## Search over pressure for a given lattice parameter a of K2InAuI6 (P4/mmm)

For K2InAuI6 (P4/mmm), the pressure is sought at which the lattice parameter a equals 5.9139 Å within 0.0200 Å. The search uses PBE as implemented in VASP 6.6.1. Only the settings 0, 2, 4 and 6 GPa are available for these runs.

The first run, at 4 GPa, gives 5.6727 Å. It is known that pressure usually shortens the lattice parameters. With the present value too low, the search therefore moves to 2 GPa, which returns 5.7779 Å. A straight line through the last two runs reaches the target at about −0.6 GPa. The nearest available setting is 0 GPa, which gives 5.9176 Å. This is within tolerance of the target, so the search ends here.

All runs discussed in this section are collected in the table below, in chronological order.

| pressure (GPa) | a (Å) |
|---|---|
| 4 | 5.6727 |
| 2 | 5.7779 |
| 0 | 5.9176 |